Identification of a crystal with a specified band gap among crystals that contain oxygen

The following question is considered: which of 11 crystals that contain oxygen has a band gap of 5.62 eV, within 0.20 eV? The band gap is obtained with LDA in GPAW, one candidate after another.

The table below lists the mean nearest-neighbour distance of the candidates, as obtained in earlier calculations.

```
candidate          mean nearest-neighbour distance (Å)
Mn3Cd2O8 (C2/m)                                   1.90
Li4GeO4 (Cmcm)                                    1.84
NbWO4 (I-4m2)                                     1.97
MgSO4 (I-4)                                       1.55
NaBiO3 (R3c)                                      2.10
Mg2SiGeO6 (R3)                                    1.84
SiO2 (rutile)                                     1.76
SrTiSnPbO6 (I-4)                                  2.08
LuNbO4 (I4_1/amd)                                 1.88
Ba2GeO4 (I4/mmm)                                  2.14
ScInSeO2 (P2/m)                                   2.14
```

For crystals that contain oxygen, a larger mean nearest-neighbour distance has mostly been found to go with a smaller band gap in earlier results, and the choice of the next candidate is guided accordingly. A value of 0.00 eV results for ScInSeO2, the first candidate. To raise the result, a crystal with a smaller mean nearest-neighbour distance is required, and SiO2, with 1.76 Å, is selected. It gives 5.57 eV. This crystal is therefore the one that was sought, and the search ends.